On the biaxial strain in the (11-20) plane needed for a given volume per atom in ZnS (P6_3mc)

The question here is the biaxial strain in the (11-20) plane at which ZnS (P6_3mc) attains a volume per atom of 19.94 Å³, within 0.06 Å³, and it is answered by calculations with HSE06 in VASP. Runs could be performed at -2.4, -1.2, 0, +1.2 and +2.4 % and at no other settings.

A first calculation at -2.4 % gives 19.39 Å³. The value so far was too low. Since stretching a crystal usually gives it more volume, the next run moved to -1.2 %, which gave 19.66 Å³. Drawing a straight line through the last two results puts the target near 0.0 %, so the next run is at 0 %, the closest setting available. It gives 19.94 Å³. That result is within the tolerance, and no further runs were needed.

For reference, the following table gathers every run described above in the sequence in which it was made.

| strain (%) | volume per atom (Å³) |
|---|---|
| -2.4 | 19.39 |
| -1.2 | 19.66 |
| 0 | 19.94 |